Here, 11 crystals that contain selenium are candidates, and the task is to find one whose density of states near the Fermi level is 0.16 states/eV per atom, within 0.02 states/eV per atom. Density of states near the Fermi level is calculated for each in turn with PBE in PySCF. Before these calculations, all structures were relaxed with PBEsol.

Known values of mean atomic mass for all candidates are as follows.

```json
[
  {"candidate": "AuSe", "structure": "C2/m", "mean atomic mass (u)": 138.0},
  {"candidate": "Cu4Te3Se", "structure": "P-6m2", "mean atomic mass (u)": 89.5},
  {"candidate": "FeNiSe2", "structure": "P-3m1", "mean atomic mass (u)": 68.1},
  {"candidate": "CaPd5Se", "structure": "P4/mmm", "mean atomic mass (u)": 93.0},
  {"candidate": "Hg2TeSe", "structure": "P4/mmm", "mean atomic mass (u)": 151.9},
  {"candidate": "Mn4Te3Se", "structure": "P-6m2", "mean atomic mass (u)": 85.2},
  {"candidate": "CdPd5Se", "structure": "P4/mmm", "mean atomic mass (u)": 103.4},
  {"candidate": "Cd2TeSe", "structure": "P4/mmm", "mean atomic mass (u)": 107.8},
  {"candidate": "CuSbSe2", "structure": "P3m1", "mean atomic mass (u)": 85.8},
  {"candidate": "CdPbSe2", "structure": "P4/mmm", "mean atomic mass (u)": 119.4},
  {"candidate": "ZnPd5Se", "structure": "P4/mmm", "mean atomic mass (u)": 96.6}
]
```

Guiding the choice here is a trend from earlier results for crystals that contain selenium, in which a higher mean atomic mass mostly comes with a lower density of states near the Fermi level.

1. CuSbSe2 is the first candidate. Its density of states near the Fermi level is 0.49 states/eV per atom.
2. CdPbSe2 follows, as its mean atomic mass of 119.4 u is higher and the last result was too high. The result is 0.15 states/eV per atom.

This matches the target of 0.16 states/eV per atom within the tolerance, and after two runs the crystal sought has been found.